Search for a given electron affinity in films with (11-20) faces

Which of 10 films with (11-20) faces reaches an electron affinity of 3.8 eV, within 0.1 eV? HSEsol calculations in VASP test one candidate at a time. All crystal structures had been relaxed with another method, LDA, before these runs.

Earlier calculations give the band gap of each candidate:

```
candidate,crystal structure,film,band gap (eV)
AlIn2Sb3(11-20),P3m1,6.7 Å,0.53
NaYF4(11-20),R-3m,5.7 Å,7.98
Na2YTlF8(11-20),–,"8 Å, Tl at the surface",5.42
Cd2TeSe(11-20),P3m1,8.8 Å,2.37
CdHgSeS(11-20),R3m,6.3 Å,2.06
Al2InSb3(11-20),P3m1,8.8 Å,1.27
Hg2TeSe(11-20),P3m1,6.6 Å,1.77
TlBiTeSe(11-20),R3m,4.3 Å,1.75
ScAlCu2O4(11-20),P-3m1,7.5 Å,3.02
BP(11-20),wurtzite,7.9 Å,1.82
```

Among films with (11-20) faces, those whose band gap is larger have mostly shown a smaller electron affinity in earlier results. The search uses this as a guide.

Starting with AlIn2Sb3(11-20), the calculated electron affinity is 4.6 eV. The result is too high. Next comes CdHgSeS(11-20), whose band gap is larger (2.06 eV). It gives 4.0 eV. The linear estimate from the last two results is a band gap of about 2.57 eV. The closest remaining candidate is Cd2TeSe(11-20), at 2.37 eV: 3.8 eV. This crystal fits the target, so the search stops here.